The question is which of 13 crystals that contain lutetium has a band gap of 4.565 eV, within 0.200 eV. I calculate the band gap for one candidate at a time with r2SCAN in VASP 6.6.1. I took the crystal structures from a previous relaxation with PBE.

For every candidate I already have the mean atomic mass:

```
candidate	structure	mean atomic mass (u)
K2LaLuS4	C2/m	65.0
LuGaAg2O4	C2/m	65.6
LuScIn2O6	P-3m1	54.6
LuSc2N3	Immm	51.2
LuInAu2	Heusler	170.9
LuNi2B2C	I4/mmm	54.3
La3LuO6	P3m1	68.8
La2LuAlO6	Pm	57.6
LuCo3P2	P6/mmm	69.0
PrLuSn6	P4/mmm	128.5
LuScGe2O7	C2	43.4
LuMn6Sn6	P6/mmm	93.6
LuAg2RuO4	C2/m	69.5
```

Earlier results for crystals that contain lutetium show that those with a higher mean atomic mass mostly have a smaller band gap. I use this to guide the choice of the next candidate.

For the first candidate, LuAg2RuO4, the result is 0.000 eV.

Too low. The next candidate has a lower mean atomic mass: LuScGe2O7 (43.4 u). The result is 4.568 eV.

That matches the target of 4.565 eV within the tolerance, and I stop after two runs.